Which strain along [001] under uniaxial stress puts the density of Cr2Fe2C (P4/mmm) at 7.15 g/cm³, within 0.01 g/cm³? Calculations with MACE-MPA-0 in MACE settle it. Runs are only available at -2, -1, 0, +1 and +2 %.

Starting at 0 %: 7.11 g/cm³. Stretching a crystal usually lowers its density. With the current value too low, that points to -2 %, and the run there gives 7.19 g/cm³. Drawing a straight line through the last two results gives about -1.0 %. At -1 %, the closest setting, the result is 7.15 g/cm³. That is close enough, so the search stops after three runs.